To find a crystal among 12 point defects in crystals that contain molybdenum with a substitution energy of 1.04 eV (within 0.20 eV), candidates were calculated one after another at the r2SCAN level using the unnamed plane-wave code.

Earlier calculations provide the change in volume per atom for every candidate, as summarized below.

```
candidate,crystal structure,defect,change in volume (%)
CoNi3MoSi7,R3m,"Sn-doped, cell of 36 atoms",2.364
TaV4Mo,F-43m,"Fe-doped, cell of 24 atoms",-1.056
Ga2Mo2C,P6_3/mmc,"Al-doped, cell of 40 atoms",-0.063
MoSiC2,P6_3mc,"Ga-doped, cell of 32 atoms",1.068
TaMoCN,P3m1,"Bi-doped, cell of 32 atoms",2.390
NbWMo,P3m1,"Zr-doped, cell of 27 atoms",0.620
ZrHf3Mo2N6,R3,"Na-doped, cell of 48 atoms",0.638
MoN,P6_3mc,"C-doped, cell of 32 atoms",0.257
CaMoO4,I4_1/a,"Na-doped, cell of 48 atoms",0.155
MoSi2,I4/mmm,"V-doped, cell of 27 atoms",-0.645
WMoN2,Pmc2_1,"Ti-doped, cell of 32 atoms",-0.367
Ta2NbWMo2,Cmm2,"Sn-doped, cell of 24 atoms",0.821
```

Earlier results for point defects in crystals that contain molybdenum show that those with a larger change in volume per atom mostly have a higher substitution energy. This guides the choice among the candidates.

We began with Zr-doped NbWMo, whose substitution energy comes out as 0.59 eV. The value lies below the target, and the next candidate, Sn-doped Ta2NbWMo2, has a larger change in volume per atom of 0.821 %. It yields 0.76 eV. Being too low, this led us to a candidate with a larger change in volume per atom, namely Sn-doped CoNi3MoSi7 (2.364 %), for which the calculation gives 1.32 eV. With the result above the target, we turned to Ga-doped MoSiC2, whose change in volume per atom of 1.068 % is smaller, and found 1.03 eV. Since this lies within the tolerance, this crystal is the one that was looked for, and four runs were needed in all.